### Biaxial strain in the (001) plane as a means of setting the density of SiTe2 (Ibam)

For SiTe2 (Ibam), the biaxial strain in the (001) plane is sought that yields a density of 4.705 g/cm³, with a tolerance of 0.010 g/cm³. Answers are obtained from vdW-DF3-opt1 calculations carried out with Quantum ESPRESSO 7.5. The set of settings at which runs were possible comprises -1.5, -0.75, 0, +0.75 and +1.5 % and no others.

At 0 %, the first result is 4.774 g/cm³.

The value obtained so far is too high. Since stretching a crystal usually lowers its density, the next run used +0.75 %, which gave 4.705 g/cm³.

With this result inside the tolerance, the search is complete after two runs in total.